## Finding the pressure that gives YCu (CsCl type) a chosen change in volume per atom

Using VASP 6.6.1 with SCAN, runs at several values of the pressure are made until the change in volume per atom of YCu (CsCl type) is within 0.20 % of −0.95 %. Runs are available only at the following settings: 1, 2, 3 and 4 GPa.

The first run, at 3 GPa, gives −2.91 %.

Too low so far. To find out which way to move, a second run is done at 4 GPa, with a result of −4.08 %.

A linear estimate from the last two runs points to about 1.3 GPa. The run is made at 1 GPa, the nearest available setting, and yields −0.96 %.

That falls within the tolerance, which completes the search in three runs.

The table below lists all of these runs in the order in which they were made.

| pressure (GPa) | change in volume (%) |
|---|---|
| 3 | −2.91 |
| 4 | −4.08 |
| 1 | −0.96 |